Calculations with GPAW 26.7.0, using PBE, are employed to determine the share of Se replaced by S at which the lattice parameter c of Cd3HgSe4 (Pm) equals 7.284 Å to within 0.020 Å. Calculations are, however, available only at 0, 25, 50, 75 and 100 %, so the answer must be drawn from these settings alone.

The first run, at 25 %, gives 7.517 Å. This is too high, and a single run does not show in which direction to proceed, so a second run is made at 0 %. It gives 7.597 Å. Taking the last two results to lie on a straight line gives an estimate of about 98 %, and the run is made at the nearest available setting, 100 %. It gives 7.276 Å. With the target met to within the tolerance, nothing further is required.